I looked for a crystal with a basal-plane phonon-limited resistivity at 300 K of 14.40 μΩ cm, within 0.50 μΩ cm, among 9 crystals of space group P4/mmm, working through them one at a time with PBEsol in the unnamed plane-wave code. Earlier calculations give the Drude plasma energy for every candidate, and I have collected these in the following table.

| candidate | Drude plasma energy (eV) |
|---|---|
| Nb3In | 4.01 |
| Ti3Ru2W | 5.80 |
| Hf2CN | 6.48 |
| TiAl3Ni2 | 4.34 |
| V3Mo | 7.50 |
| Ti2GaMo | 4.23 |
| Ta2NbMo3 | 7.93 |
| NbCo2Rh | 4.84 |
| AlGaRu2 | 7.34 |

The choice was guided by earlier results for crystals of space group P4/mmm, where those with a higher Drude plasma energy mostly have a lower basal-plane phonon-limited resistivity at 300 K. For AlGaRu2, the first one I calculated, the result was 8.35 μΩ cm. This was too low, which called for a lower Drude plasma energy. I chose Ti3Ru2W at 5.80 eV, and the result was 8.99 μΩ cm. Being too low, the result pointed to a crystal with a lower Drude plasma energy. That was TiAl3Ni2, at 4.34 eV, with a result of 13.80 μΩ cm. On a straight line through the previous two points the target falls at a Drude plasma energy of about 4.16 eV. Taking the nearest candidate left, Ti2GaMo (4.23 eV), gave 21.00 μΩ cm. We have now finished four runs without finding a suitable crystal. Taken together, the search rule and the results suggest a Drude plasma energy somewhere between 4.23 eV and 4.34 eV, with 14.40 μΩ cm as the value we were after, but there is no candidate left to try in that range. For reference, the closest value came from TiAl3Ni2, which gave 13.80 μΩ cm.